Which of these 10 crystals that contain gallium comes to a band gap of 5.432 eV within 0.100 eV? Candidates are taken one at a time, with PBE0@PBE calculations in GPAW 26.7.0. These runs used structures relaxed previously with PBEsol.

The mean atomic mass is available for all the candidates, as follows.

| candidate | structure | mean atomic mass (u) |
|---|---|---|
| GaP | wurtzite | 50 |
| AlGaO3 | R-3c | 29 |
| AlGaIn2Se6 | P1 | 80 |
| Al3GaSb2As2 | P-4m2 | 68 |
| BaAlGaBr2O3 | P-62c | 55 |
| GaInN2 | P-4m2 | 53 |
| Al3Ga3In2N8 | Pm | 39 |
| Al4Ga4AsP7 | P3m1 | 42 |
| Al4GaInN6 | P3m1 | 31 |
| SrCaGa2H2F8 | I4/mmm | 30 |

As a guide: in earlier results for crystals that contain gallium, a higher mean atomic mass usually came with a smaller band gap.

The first candidate is Al3GaSb2As2, and its band gap comes out as 2.147 eV.

Too low. Moving to a lower mean atomic mass, we try Al4GaInN6 (31 u), which gives 3.283 eV.

That is too low, so a crystal with a lower mean atomic mass is next: AlGaO3, whose mean atomic mass is 29 u. It gives 5.477 eV.

That matches the target of 5.432 eV. Search closed after three runs.